This search looks for a crystal with a minimum direct gap of 1.074 eV, within 0.040 eV, among 11 films that contain gallium. The minimum direct gap is calculated with PBE in GPAW, one candidate at a time.

Each candidate has a mean nearest-neighbour distance from earlier calculations. These values are collected in the following table.

| candidate | crystal structure | film | mean nearest-neighbour distance (Å) |
|---|---|---|---|
| LiGaAsI(11-20) | R3m | 12.4 Å | 2.5645 |
| AlGaInAs3(010) | Imm2 | 4.2 Å | 2.4699 |
| GaInS3(010) | Cm | 5.8 Å | 2.2949 |
| CsGaS2(001) | C2/c | 11.1 Å | 2.6007 |
| Al4GaAs5(100) | Imm2 | 8.1 Å | 2.4616 |
| GaInAs2(11-20) | R3m | 4.2 Å | 2.4948 |
| Ga4InAs5(100) | Imm2 | 8.3 Å | 2.4984 |
| Ga3InAs4(010) | Cm | 6.2 Å | 2.5024 |
| GaSb(11-20) | wurtzite | 6.6 Å | 2.6722 |
| CaAl2GaAs(11-20) | P3m1 | 4.2 Å | 2.6378 |
| Ga2S3(010) | Cc | 9.8 Å | 2.2660 |

Earlier results cover films that contain gallium. They show that a larger mean nearest-neighbour distance mostly comes with a smaller minimum direct gap. The workflow uses this to pick candidates.

1. Candidate one is CaAl2GaAs(11-20). It yields 0.758 eV.
2. The value is too low. LiGaAsI(11-20) is calculated next, because its mean nearest-neighbour distance of 2.5645 Å is smaller. The result is 1.099 eV.

This crystal meets the tolerance. The search among candidates is complete.